Here the goal is a band gap of 1.16 eV for Zn2GeSnO6 (R3), to within 0.01 eV, by adjusting the biaxial strain in the (10-10) plane. I did the calculations with PBEsol in VASP 6.6.1. My runs are limited to -0.8, 0, +0.8 and +1.6 %, with nothing in between.

First I tried +0.8 %. That gives 1.27 eV. The value is above the target, and with a single point I can't tell the direction, so I tried 0 % next, which gives 1.38 eV.

Linearly, the last two runs point to about +1.60 %. I used +1.6 %, the nearest available setting, which comes out at 1.16 eV. This is close enough to 1.16 eV, so no further runs were needed.